The question was at which biaxial strain in the (010) plane the in-plane stress of NiRuGe2 (P2_1) would be −3.200 GPa, with a tolerance of 0.600 GPa. It was answered by runs with PBE in VASP. The available settings were limited to -3, -1.5, +1.5 and +3 %, and no runs were made at other values.

The search began at +1.5 %, where the calculation gave 3.156 GPa. The value so far was too high. Since more stretching needs more tensile stress, the next run used −3 %, which gave −6.730 GPa. The straight line through the two most recent results crossed the target near −1.4 %. At −1.5 %, the nearest available setting, the result was −3.350 GPa. The result lay within the tolerance around the target of −3.200 GPa, so no further run was made.

The runs described above are listed below in the order in which they were made.

\begin{tabular}{lr}
\hline
strain (\%) & in-plane stress (GPa) \\
\hline
1.5 & 3.156 \\
-3 & -6.730 \\
-1.5 & -3.350 \\
\hline
\end{tabular}